Searching films with (110) faces for a target ionisation energy

Which of 10 films with (110) faces has an ionisation energy of 7.68 eV, within 0.08 eV? We calculate the ionisation energy one candidate at a time with PBEsol in VASP. We already have the mean nearest-neighbour distance for all candidates from earlier calculations. Here they are:

| candidate | crystal structure | film | mean nearest-neighbour distance (Å) |
|---|---|---|---|
| ZnSnAs2(110) | I-42d | 4.1 Å | 2.4645 |
| V2Zn2O7(110) | C2/m | 5.0 Å | 1.7673 |
| YPtSb(110) | half-Heusler | 4.6 Å | 2.6690 |
| MgCdSe2(110) | I-42d | 4.2 Å | 2.5219 |
| Zr3Sn3Te2S10(110) | – | 8 Å, Te at the surface | 2.4793 |
| Li3Sb(110) | Fm-3m | 6.9 Å | 2.6915 |
| In2AsP(110) | – | 9 Å, P at the surface | 2.5636 |
| AlN(110) | zinc blende | 15.5 Å | 1.8664 |
| AlAgSe2(110) | I-42d | 8.4 Å | 2.4131 |
| CdO(110) | – | 9 Å, Cd at the surface | 2.1445 |

For films with (110) faces, earlier calculations suggest that the mean nearest-neighbour distance and the ionisation energy tend to move in opposite directions: a larger mean nearest-neighbour distance mostly means a lower ionisation energy. That guides which candidate to try.

Our first calculation is for MgCdSe2(110) and gives 6.09 eV. Below the target. CdO(110) has a smaller mean nearest-neighbour distance, 2.1445 Å, and gives 5.76 eV. This time the rule of thumb did not hold: CdO(110) took us further from the target. So the mean nearest-neighbour distance is not all that matters here. The search goes on. Since the value is too low, V2Zn2O7(110) is chosen next for its smaller mean nearest-neighbour distance, 1.7673 Å. It gives 7.66 eV. That matches the target of 7.68 eV, and the search ends after three runs.